The aim of this search is a longitudinal speed of sound of 5.45 km/s within 0.07 km/s among 12 crystals that contain hafnium. The longitudinal speed of sound of each candidate was calculated individually with PET-OMat-S in UPET.

Each candidate's mean atomic mass is known in advance, as shown in the table below.

| candidate | structure | mean atomic mass (u) |
|---|---|---|
| Hf2TaNb2C5 | C2/m | 78.4 |
| Hf3WO8 | P-4m2 | 70.6 |
| Zr3HfO8 | C222 | 48.3 |
| HfFe2 | cubic Laves | 96.7 |
| HfFe2MoSb2 | R3m | 104.9 |
| HfRu | CsCl type | 139.8 |
| HfTa2N3 | P2/m | 97.1 |
| HfNi2PtSi4 | Pm | 75.4 |
| Zr2Hf4C5N | Cm | 80.9 |
| Hf4AlN3 | P6_3/mmc | 97.9 |
| HfMoN2 | Imm2 | 75.6 |
| ZrHfS | Imm2 | 100.6 |

Among crystals that contain hafnium, a higher mean atomic mass has mostly gone with a lower longitudinal speed of sound in earlier results, and I chose candidates accordingly.

The longitudinal speed of sound of HfFe2MoSb2, the first candidate, is 4.88 km/s. To raise the result, I turned to HfFe2, which has a lower mean atomic mass of 96.7 u. Its result is 4.19 km/s. The result for HfFe2 moved away from the target, contrary to the rule of thumb, so the mean atomic mass is clearly not the only factor. I continued the search from here. Since the result falls short of the target, the next candidate has a lower mean atomic mass. I took Hf3WO8 (70.6 u) and obtained 5.44 km/s. This crystal is therefore the one I was looking for.